## Searching crystals of space group P2/m for a target refractive index

The task is to find, among 12 crystals of space group P2/m, a crystal whose refractive index lies within 0.040 of 1.737. Candidates are calculated one after the other with PBEsol in VASP 6.6.1.

Values of the band gap for all candidates come from earlier calculations and are shown here.

```
candidate  band gap (eV)
ScAlGa2N4           1.29
Mg4GeSnO8           3.09
SiGe2SnO8           1.72
Mg4TiSnO8           2.79
YScAlInN4           1.40
ScAlCu2O4           2.02
CaBrCl              4.72
KYSO                2.13
AlGaCu2O4           1.44
Mg4HfSnO8           3.51
SiGeSn2O8           1.43
MgAlSe2I            1.04
```

Since earlier results for crystals of space group P2/m show that those with a larger band gap mostly have a lower refractive index, the band gap of each candidate offered a guide to where its refractive index would lie. The first result is that of AlGaCu2O4: 2.403. With the value too high, a candidate with a larger band gap follows. Mg4HfSnO8, whose band gap is 3.51 eV, gives 1.905. The result lies above the target. The next candidate therefore has a larger band gap: CaBrCl, at 4.72 eV, which gives 1.751. The target of 1.737 is met by CaBrCl, with 1.751, after three runs.